I searched 13 crystals of three elements for an effective electron mass of 0.12 mₑ, allowing 0.03 mₑ either way, calculating one candidate at a time with rVV10 in Quantum ESPRESSO 7.5.

Each candidate's minimum direct gap is known from earlier calculations and is given in the following table.

```
candidate     structure  minimum direct gap (eV)
B6PN5               R32                     1.96
CdCO3              R-3c                     3.44
MgSnS2           P4/nmm                     1.14
HfPtSi     half-Heusler                     1.96
MgHfAs2           I-42d                     1.61
Rb2CaH4          I4/mmm                     3.22
GeSn3O4            P4mm                     1.60
Hf3SnS8           P-3m1                     1.62
B6AsN5              R32                     1.65
Bi2TeSe2           R-3m                     0.44
In2ICl             Amm2                     1.25
HgPbS2             P3m1                     0.73
MgSn3O4            P4mm                     1.79
```

I chose candidates using a trend from earlier results for crystals of three elements. Within this group, a larger minimum direct gap is mostly accompanied by a larger effective electron mass. I calculated HfPtSi first. The result was 1.05 mₑ. Too high. I picked Bi2TeSe2 next, with a smaller minimum direct gap of 0.44 eV, and obtained 0.11 mₑ. Since this result is within the tolerance, I stopped here. This is the crystal the search was for.